# Share of O replaced by N as a means of setting the lattice parameter a of YTaO4 (P2/c)

The aim is to identify the share of O replaced by N for which YTaO4 (P2/c) exhibits a lattice parameter a of 5.1445 Å within 0.0010 Å. The calculations employ PBE as implemented in the unnamed plane-wave code. The set of settings at which runs were possible comprises 0, 3.12, 6.25 and 12.5 % and no others.

At 6.25 %, the first result is 5.1551 Å. The first value is above the target, and a single point cannot show the trend. A run at 12.5 % therefore follows, giving 5.1670 Å. A linear estimate based on the last two runs places the target near 0.7 %. The closest available setting is 0 %, which yields 5.1446 Å. This meets the target: at 0 %, the value is 5.1446 Å, after three runs in total.

The following table summarises all runs in the order in which they were performed.

| share replaced (%) | a (Å) |
|---|---|
| 6.25 | 5.1551 |
| 12.5 | 5.1670 |
| 0 | 5.1446 |